## On the biaxial strain in the (11-20) plane needed for a given strain normal to the plane in VMoC (P3m1)

The question here is the biaxial strain in the (11-20) plane at which VMoC (P3m1) attains a strain normal to the plane of -1.005 %, within 0.100 %, and it is answered by calculations with SevenNet-l3i5 in SevenNet. Runs could be performed at -1, -0.5, +0.5 and +1 % and at no other settings.

Starting at -0.5 %, the value obtained is 0.494 %.

The value so far was too high. Since a crystal that is stretched in a plane usually gets thinner across it, the next run moved to +1 %, which gave -0.963 %.

That result is within the tolerance, and no further runs were needed.